Here the question is at what share of S replaced by Te the lattice parameter b of Mo2SeS3 (single layer) comes to 5.564 Å within 0.020 Å, and it is answered by r2SCAN calculations run in VASP 6.6.1. Only the settings 0, 16.7, 66.7, 83.3 and 100 % were accessible in the calculations.

At 66.7 %, the initial value is 5.848 Å.

This is above the target, and since a single run does not show which direction to take, a second run follows at 16.7 %, giving 5.630 Å.

A straight line through the last two runs reaches the target at about 2 %. The nearest available setting is 0 %, which gives 5.567 Å.

This lies within the tolerance, so the search ends here.